Determination of the biaxial strain in the (001) plane at which Al6CuPt2 (I4/mmm) attains a target volume per atom

The biaxial strain in the (001) plane at which the volume per atom of Al6CuPt2 (I4/mmm) reaches 17.19 Å³, within 0.02 Å³, was sought by calculations at the PBE level with the unnamed code. For this search, computations are limited to the settings -0.75, 0, +0.75 and +1.5 %.

The search was started at 0 %. The result was 17.08 Å³. A value that is too low has been obtained up to this point. Since stretching a crystal usually gives it more volume, the setting +1.5 % is selected next, and the result is 17.32 Å³. The last two results, joined by a straight line, place the target at about +0.69 %. At +0.75 %, the nearest setting available, 17.20 Å³ was obtained. The target of 17.19 Å³ is thus met within the tolerance, and the search is ended after three runs.